The aim is to identify which of 9 crystals of four elements has an effective hole mass of 0.56 mₑ within 0.03 mₑ. Candidates are calculated one after another with LDA in GPAW 26.7.0 with local orbitals. The crystal structures used here had been relaxed beforehand with PBE+D3(BJ). Earlier calculations provide the minimum direct gap for each candidate. These values are collected below.

| candidate | structure | minimum direct gap (eV) |
|---|---|---|
| W3MoSe2S6 | Cm | 1.444 |
| ZrHfSn2S8 | P3m1 | 1.457 |
| BiAsTeSe2 | R3m | 0.375 |
| WMoSe2S2 | P-6m2 | 1.165 |
| Al4Te2SeS | Cm | 1.089 |
| YPbPI2 | P-6m2 | 0.740 |
| LiSbBr2F2 | Pmn2_1 | 2.713 |
| Ga4Te2SeS | Cm | 0.429 |
| WMoTeS3 | P3m1 | 1.254 |

Earlier results for crystals of four elements show that those with a larger minimum direct gap mostly have a larger effective hole mass. This is used to guide the choice of candidates.

A first calculation is made for WMoSe2S2, yielding 0.74 mₑ.

A smaller minimum direct gap is sought in the next candidate because the last result lies above the target. This leads to YPbPI2, with 0.740 eV, which gives 0.58 mₑ.

This is within the tolerance around the target of 0.56 mₑ, so this crystal is the one sought. The search is ended after two runs.